What pressure gives SrZrAl2O6 (P4/mmm) the volume per atom we want?

The aim is to find the pressure that gives SrZrAl2O6 (P4/mmm) a volume per atom of 9.674 Å³, within 0.020 Å³. This is worked out with a series of calculations using r2SCAN in VASP. Runs are possible at 0, 2, 4, 6 and 8 GPa, and at no other settings.

The search opens at 0 GPa, with a result of 10.013 Å³. The value so far is too high. Since pressure lowers the volume per atom, the next setting to try is 2 GPa, which gives 9.922 Å³.

The last two runs, joined by a straight line, reach the target at roughly 7.5 GPa. So the next run is at 8 GPa, the nearest setting available, giving 9.673 Å³. That is within the tolerance, so the search ends here after three runs.